The pressure at which Cs2IF (R-3m) reaches a target volume per atom

We ask at which pressure the volume per atom of Cs2IF (R-3m) reaches 38.83 Å³, within 0.50 Å³. We answer this with PBE calculations in CP2K 2026.2. Calculations are available only at 0, 1.5, 3, 4.5 and 6 GPa.

The initial setting is 0 GPa. It yields 42.75 Å³.

The result to date is too high. The next step follows from the fact that pressure lowers the volume per atom. Setting 1.5 GPa gives 38.72 Å³.

This is within the tolerance, so no further run is needed.